### Finding the pressure that gives Li3Sb (P6_3/mmc) the wanted lattice parameter c

Using PBE+D3 in SIESTA 5.4.2, we looked for the pressure at which the lattice parameter c of Li3Sb (P6_3/mmc) comes to 8.078 Å, allowing a deviation of 0.020 Å. The available runs are restricted to 0, 1.5, 3 and 4.5 GPa, and intermediate settings were not computed.

A first calculation at 0 GPa yields 8.204 Å. The value so far is too high, and since pressure usually shortens the lattice parameters, the next run moved to 3 GPa, which gave 7.965 Å.

From a straight line through the two latest points, the target should lie at about 1.6 GPa. The closest setting, 1.5 GPa, gives 8.071 Å. This is within the tolerance, which ends the search after three runs.